## The pressure at which CdSiAsCl (P3m1) reaches a target lattice parameter a

We look for the pressure at which the lattice parameter a of CdSiAsCl (P3m1) reaches 3.962 Å within 0.010 Å, and answer this with rev-vdW-DF2 calculations in VASP 6.6.1. The available settings are 0, 2, 4 and 6 GPa, and no others.

Our first run uses 0 GPa and returns 4.162 Å. So far the result is too high, and pressure usually shortens the lattice parameters. The search therefore continues with 2 GPa and obtains 4.092 Å. A linear estimate from the last two runs places the target near 5.7 GPa. We run at 6 GPa, the closest setting available, and obtain 3.965 Å. This lies within the tolerance of the target, so the search ends.